At which biaxial strain in the (100) plane does the band gap of SiO2 (rutile) reach 6.082 eV, within 0.050 eV? We answer this with r2SCAN calculations in VASP 6.6.1. Before the calculations, the structures were relaxed using PBEsol. Runs can be performed at -2, -1, 0, +1 and +2 %, but not at any intermediate setting.

A first run at 0 % gives 6.307 eV. That is above the target. A second run, at -1 %, gives 6.548 eV and shows the direction. By a linear estimate the target lies near +0.9 %. The nearest setting we can use is +1 %, which gives 6.075 eV. This is within the tolerance, so the search ends here after three runs.